The question is which of 14 crystals that contain iron has a density of states near the Fermi level of 0.955 states/eV per atom, within 0.030 states/eV per atom. We calculate the density of states near the Fermi level for one candidate at a time, with PBE in SIESTA.

Previous calculations provide the mean nearest-neighbour distance of all candidates, and we summarise them in the table that follows.

<table>
<tr><th>candidate</th><th>structure</th><th>mean nearest-neighbour distance (Å)</th></tr>
<tr><td>FePt5</td><td>P-3m1</td><td>2.705</td></tr>
<tr><td>FeNi</td><td>CsCl type</td><td>2.478</td></tr>
<tr><td>LaGa2FePt</td><td>I-4m2</td><td>2.682</td></tr>
<tr><td>FeIr3</td><td>Cu3Au type</td><td>2.707</td></tr>
<tr><td>CaFe2P2</td><td>I4/mmm</td><td>2.376</td></tr>
<tr><td>FeCoNiPd</td><td>Pmmm</td><td>2.563</td></tr>
<tr><td>Fe2Ni4PdPt</td><td>Pmmm</td><td>2.597</td></tr>
<tr><td>FePd3</td><td>C2/m</td><td>2.686</td></tr>
<tr><td>LiFePt2</td><td>P4/mmm</td><td>2.634</td></tr>
<tr><td>FeNiPdRh</td><td>Pmmm</td><td>2.622</td></tr>
<tr><td>Fe3Co2Pt</td><td>P-3m1</td><td>2.476</td></tr>
<tr><td>TiFePdSi2</td><td>I-4m2</td><td>2.426</td></tr>
<tr><td>FeCuH4</td><td>Cmmm</td><td>1.687</td></tr>
<tr><td>FeCo</td><td>Cmmm</td><td>2.461</td></tr>
</table>

For crystals that contain iron, earlier results indicate that the density of states near the Fermi level is mostly higher when the mean nearest-neighbour distance is larger. The next candidate is chosen with this in mind. The first candidate is TiFePdSi2. Its density of states near the Fermi level comes out as 0.690 states/eV per atom. The result is below the target. We therefore choose a candidate with a larger mean nearest-neighbour distance, namely LiFePt2 (2.634 Å), and obtain 0.720 states/eV per atom. Too low. The next candidate should have a larger mean nearest-neighbour distance, so we take FePt5, whose mean nearest-neighbour distance is 2.705 Å. Result: 1.245 states/eV per atom. Joining the two latest results by a straight line, we expect the target near a mean nearest-neighbour distance of 2.666 Å. We take LaGa2FePt, whose mean nearest-neighbour distance of 2.682 Å is nearest, and obtain 0.939 states/eV per atom. That meets the target of 0.955 states/eV per atom, so the search stops with this crystal.